### Locating the thickness of a film with (111) faces at which Rb2PdCl6 (Fm-3m) reaches a target band gap

Calculations with PBEsol in VASP 6.6.1 determine the thickness of a film with (111) faces at which Rb2PdCl6 (Fm-3m) has a band gap of 1.55 eV, to within 0.02 eV. The available settings are limited to 5.7, 11.4, 17.1 and 22.7 Å.

At 11.4 Å the result is 1.36 eV.
Too low. With one run the direction is unknown, so a second run is made at 22.7 Å: 1.25 eV.
Moving the other way, to 5.7 Å, gives 1.56 eV.
This is within tolerance. The search ends.